Looking through crystals with the half-Heusler structure for a given linear thermal expansion coefficient at 300 K

So here's the problem: of 12 crystals with the half-Heusler structure, which one has a linear thermal expansion coefficient at 300 K of 16.6 ×10⁻⁶/K, to within 0.4 ×10⁻⁶/K? We'll compute the linear thermal expansion coefficient at 300 K one candidate at a time, with PET-OMAD-S in UPET.

From earlier calculations, we already know the shear modulus of each candidate:

```
candidate  shear modulus (GPa)
HfNiSi                   83.21
RuWSi                    62.68
VCoSi                   102.34
LiZnP                    54.09
ScPdSb                   44.13
CaAuBi                   28.32
LiMgSb                   24.63
HfPdSi                   53.74
LiMgN                    81.61
HfPtSi                   59.65
ScCuSn                   53.61
MgAuSn                   30.82
```

Earlier results for crystals with the half-Heusler structure show that those with a higher shear modulus mostly have a smaller linear thermal expansion coefficient at 300 K. That gives us a way to choose the next candidate. So we try ScPdSb first, and the linear thermal expansion coefficient at 300 K is 10.0 ×10⁻⁶/K. We're under the target, so the next candidate should have a lower shear modulus. LiMgSb has 24.63 GPa, and it comes out at 16.3 ×10⁻⁶/K. That is within the tolerance, so this crystal is the one we were looking for, found after two runs.